**Band gap of GeSn3O8 (C2/m) as a function of biaxial strain in the (010) plane**

The aim is to set the biaxial strain in the (010) plane so that GeSn3O8 (C2/m) reaches a band gap of 0.403 eV, to within 0.010 eV. Calculations with LDA in CP2K are used for this. The calculations used structures already relaxed with a different method, PBEsol. Runs are only possible at 0, +1.5, +3 and +4.5 %.

We start at 0 %. The result is 0.658 eV. Starting at an extreme setting gave a value that was too high. Only one direction is now open. The next run uses +1.5 % and returns 0.542 eV. A linear estimate from the last two points puts the target near +3.3 %. We run at +3 %, the closest setting on offer, and get 0.453 eV. A straight line through the last two runs reaches the target at about +3.8 %. The nearest setting available is +4.5 %. It gives 0.397 eV. The result falls within the tolerance. No further runs are needed.